Which of 14 crystals of space group Amm2 has a density of 6.760 g/cm³, within 0.300 g/cm³? The density is calculated with PBEsol in GPAW for one candidate at a time. For each candidate the mean atomic mass is known in advance:

```
candidate     mean atomic mass (u)
Sn6SeS5                         79
BaCdSn2                        122
Zr2HfTiO8                       45
Zr3Cu2Pd2Si2                    74
CuPS2                           40
Si5C3                           22
ScPt2W                         155
Zr2NbRu3Si3                     74
Na5LiS6                         26
HgSn3Te3Se                     127
Si2Ge3Sn2C                      65
Sn7C                           105
Hf3TiO8                         59
TaWSi2Ge2                       94
```

The choice relies on earlier results for crystals of space group Amm2: where the mean atomic mass is higher, the density is mostly higher.

First candidate: ScPt2W. Its density is 15.861 g/cm³. Too high. Next is Zr2HfTiO8, with the lower mean atomic mass of 45 u, giving 6.945 g/cm³. With a target of 6.760 g/cm³, this crystal meets the criterion, and no further crystals are needed.